This section describes a search among 13 crystals of three elements for a minimum direct gap of 1.194 eV, within a tolerance of 0.100 eV. Each candidate was calculated in turn with rSCAN as implemented in GPAW 26.7.0.

The following table gives the known mean atomic mass of each candidate.

| candidate | mean atomic mass (u) |
|---|---|
| TiSnCl6 (Fm-3m) | 47 |
| ScGa3N4 (Pm-3m) | 39 |
| YAlN2 (P3m1) | 36 |
| MgZn2O3 (P3m1) | 34 |
| ScPtSb (half-Heusler) | 121 |
| AlGa5As6 (P3m1) | 69 |
| CaTiO3 (cubic perovskite) | 27 |
| NaSbSe2 (R-3m) | 76 |
| TiNiSn (half-Heusler) | 75 |
| TaCu3S4 (P-43m) | 62 |
| Na2GeS3 (Cmc2_1) | 36 |
| MgZn2S3 (P3m1) | 42 |
| LuNiBi (half-Heusler) | 148 |

Earlier results for crystals of three elements show that those with a higher mean atomic mass mostly have a smaller minimum direct gap. We use this to guide the choice of candidates. A first calculation for MgZn2S3 gives 2.902 eV. The value lies above the target. A crystal with a higher mean atomic mass is therefore next: NaSbSe2, whose mean atomic mass is 76 u. It gives 1.154 eV. This crystal is the one we were looking for, and the search ends here.